## Target mean nearest-neighbour distance of GaAs (zinc blende): scan over thickness of a film with (110) faces

This search looked for the thickness of a film with (110) faces at which GaAs (zinc blende) had a mean nearest-neighbour distance of 2.486 Å, within 0.002 Å. All runs used PBE in GPAW. Calculations were possible only at 4.1, 8.1, 12.2 and 16.3 Å, so the search was restricted to these settings.

We started at 12.2 Å, which gave 2.482 Å.

The value was below the target. Since a single run gave no direction, we tried 8.1 Å next, which gave 2.479 Å.

Since the last step had moved away from the target, the next run was at 16.3 Å, on the opposite side. The result was 2.486 Å.

This met the requirement, and no further runs were made.